Among 9 sheets that contain selenium, the one with an electron affinity of 5.330 eV, within 0.060 eV, is sought. The electron affinity is calculated for one candidate at a time with optB88-vdW in VASP. The crystal structures were relaxed beforehand with PBE+D3(BJ). The band gap of each candidate, known from earlier calculations, is listed in the following table.

```
candidate           form  band gap (eV)
InSe            3 layers           0.73
MoSeS           2 layers           0.89
Ta2GaBiSe8      2 layers           0.59
WSeS            4 layers           0.85
Bi2Se3          3 layers           0.39
ZrHfSe4         2 layers           0.33
InBiSe3         2 layers           0.51
ZrHf2Se6        4 layers           0.30
PtSe2       single layer           1.30
```

In earlier results for sheets that contain selenium, the band gap and the electron affinity mostly change in opposite directions. This relation, limited to sheets that contain selenium, served as a guide in the search.

The first candidate is PtSe2, for which an electron affinity of 4.608 eV is obtained. With the result below the target, MoSeS is selected next for its smaller band gap of 0.89 eV. This yields 3.960 eV. The result for MoSeS moved away from the target, contrary to the rule of thumb, so the band gap alone does not determine the outcome. The search is continued. Since the value is too low, the search moves to a smaller band gap. For ZrHf2Se6, with 0.30 eV, 5.396 eV is obtained. Assuming a linear relation between the last two points, the target corresponds to a band gap of roughly 0.33 eV. Among the candidates left, ZrHfSe4 is closest at 0.33 eV, and it yields 5.374 eV. This crystal is thus the one sought, and no further candidates were calculated. In total, four runs were made.